# Density of ZrCo5RuGe6 (Cmm2) as a function of biaxial strain in the (010) plane

The question is which biaxial strain in the (010) plane brings the density of ZrCo5RuGe6 (Cmm2) to 8.616 g/cm³, with a tolerance of 0.030 g/cm³. It is answered with PBEsol calculations in VASP. The available settings are limited to -3, -1.5, 0, +1.5 and +3 %.

The initial run is at 0 %. It gives 8.938 g/cm³.

The next run uses +1.5 % and gives 8.773 g/cm³. It was chosen because the value so far is too high and stretching a crystal usually lowers its density.

A straight line through the last two runs reaches the target at about +2.9 %. The nearest available setting is +3 %, which gives 8.618 g/cm³.

With this result the target of 8.616 g/cm³ is met within the tolerance, after three runs in total.